Selection by refractive index from crystals that contain carbon

Target: refractive index of 1.94 (tolerance 0.04). Candidates: 11 crystals that contain carbon. Method: r2SCAN, the unnamed code, one candidate per run.

Table: minimum direct gap per candidate, from earlier calculations.

| candidate | structure | minimum direct gap (eV) |
|---|---|---|
| Si4GeC5 | I-4 | 2.435 |
| CuCSN | R3m | 2.808 |
| SiSnC2 | P3m1 | 2.622 |
| ZrSiC2 | R3m | 1.300 |
| AuCSN | R3m | 1.948 |
| SrMgC4 | Cmmm | 3.051 |
| CO2 | P2_1/c | 7.080 |
| Ga4CN2O | I-42m | 2.090 |
| Si7GeC8 | Pm | 2.412 |
| Y2CN2O2 | P-3m1 | 4.383 |
| KSrCO3F | P-6m2 | 4.723 |

Among crystals that contain carbon, a larger minimum direct gap has mostly gone with a lower refractive index in earlier results, and the search uses this. For Si7GeC8, the first candidate, the calculation gives 2.60. This is too high, so a crystal with a larger minimum direct gap is next: Y2CN2O2, with 4.383 eV. It gives 1.95. Search complete: this crystal meets 1.94.